At which share of P replaced by As does InP (zinc blende) attain a band gap of 0.894 eV within 0.060 eV? I address this question with SCAN in VASP. Before these calculations, I relaxed the crystal structures with a different method, PBEsol. The settings available to me were 0, 25, 50, 75 and 100 %, and I have no results in between.

A first calculation at 75 % results in 0.202 eV. Since the result is too low and one run does not indicate the direction, I add a run at 50 %, which gives 0.464 eV. Drawing a straight line through the two most recent results, I place the target at about 9 %. The calculation at 0 %, the closest setting available, yields 1.039 eV. Since the results at 0 % and 50 % bracket the target, I choose 25 %, between them, and obtain 0.748 eV. No setting met the target. The target of 0.894 eV lies between the results for 0 % and 25 %, which are neighbouring settings, but neither result is within the tolerance. The closest is 0 %, with 1.039 eV. A linear interpolation between the two suggests the target would be reached at about 12 %.